# Selecting among crystals of space group R-3m by minimum optical phonon frequency

The question is which of 9 crystals of space group R-3m has a minimum optical phonon frequency of 224.4 cm⁻¹, within 8.0 cm⁻¹. The minimum optical phonon frequency is calculated with PBEsol in VASP, for one candidate at a time. Below, the volume per atom of each candidate is given. All values stem from earlier calculations.

```
candidate  volume per atom (Å³)
AlAgSe2                  22.785
ZrTiN2                   10.571
LaZrN2                   14.242
TiAlC2                    9.797
Sn2SeS3                  23.949
RbNaF2                   16.876
NaScSe2                  22.471
B                         7.159
LiCoO2                    7.892
```

For crystals of space group R-3m, a larger volume per atom mostly goes with a lower minimum optical phonon frequency. The search uses this as a guide.

The search begins with Sn2SeS3, which gives 52.9 cm⁻¹.

This falls short of the target. The next crystal, LaZrN2, has a smaller volume per atom of 14.242 Å³. Its result is 123.8 cm⁻¹.

This is too low. So the next candidate should have a smaller volume per atom. It is TiAlC2, with a volume per atom of 9.797 Å³. It gives 224.7 cm⁻¹.

The value is close enough to 224.4 cm⁻¹. This crystal is therefore the answer.